## A crystal with the target mean nearest-neighbour distance among crystals that contain calcium

Which of 15 crystals that contain calcium has a mean nearest-neighbour distance of 1.53 Å, within 0.04 Å? To answer this, I calculated the mean nearest-neighbour distance of one candidate after another with PBE+D3(BJ) in SIESTA. I used the already known mean atomic masses of the candidates, collected in the following table.

| candidate | structure | mean atomic mass (u) |
|---|---|---|
| CaF2 | rutile | 26.02 |
| KCaCO3F | P-6m2 | 22.60 |
| CaCd2As2 | P-3m1 | 82.95 |
| CaMgAsI | Pmm2 | 66.55 |
| CaF2 | Pnma | 26.02 |
| CaGeO3 | R-3c | 32.14 |
| CaGa2As2 | R-3m | 65.87 |
| CaLi4N2 | I4_1/amd | 13.69 |
| CaSnBi2O6 | R-3 | 67.27 |
| CaCO3 | R-3c | 20.02 |
| BaCaF4 | R-3m | 42.23 |
| Ca2ZnF6 | Immm | 28.84 |
| CaF2 | P4/mmm | 26.02 |
| CaO | rock salt | 28.04 |
| CaZn3O4 | P-43m | 37.53 |

For crystals that contain calcium, earlier calculations show that the mean nearest-neighbour distance mostly rises with the mean atomic mass: a higher mean atomic mass usually comes with a larger mean nearest-neighbour distance. This guided my choice.

Starting with CaCd2As2, I obtain 2.78 Å.

To bring the result down, I turned to CaCO3, which has a lower mean atomic mass of 20.02 u. Its result is 1.52 Å.

CaCO3 meets the target with 1.52 Å, after two runs.